The aim of this numerical experiment is to find the share of In replaced by Al at which the band gap of GaInN2 (R-3m) reaches 1.169 eV, within 0.090 eV, using PBE calculations in VASP. Only the settings 0, 25, 75 and 100 % are admissible in the runs, which means that the search proceeds over these values alone.

At 100 %, the starting point of the search, the result is 2.145 eV.

The extreme setting used in the first run produced a value that was too high, which leaves only one side of the range open. The run with 25 % follows and gives 0.506 eV.

The linear estimate from the last two runs places the target at roughly 55 %, so the next run is made at 75 %, the nearest setting available. It gives 1.164 eV.

Since this falls inside the tolerance, the search ends, after three runs in total.